### Determination of the pressure at which NaLi2Sb (Heusler) reaches a target lattice thermal conductivity at 300 K

The question is at which pressure the lattice thermal conductivity at 300 K of NaLi2Sb (Heusler) equals 13.20 W/(m K), to within 0.30 W/(m K). It is answered by PET-MAD-S 1.6+D3(BJ) calculations carried out in UPET 0.3.1. Runs are available only at the following settings: 0, 2.5, 5 and 7.5 GPa.

At 0 GPa, the calculated value is 6.27 W/(m K). First run: boundary setting, value too low. Consequently only one direction is open. The next run, with 2.5 GPa, returns 8.75 W/(m K).

Assuming a linear dependence between the last two runs gives 7.0 GPa. The closest setting available, 7.5 GPa, yields 13.24 W/(m K). This value lies within the tolerance around the target of 13.20 W/(m K), so the search stops here.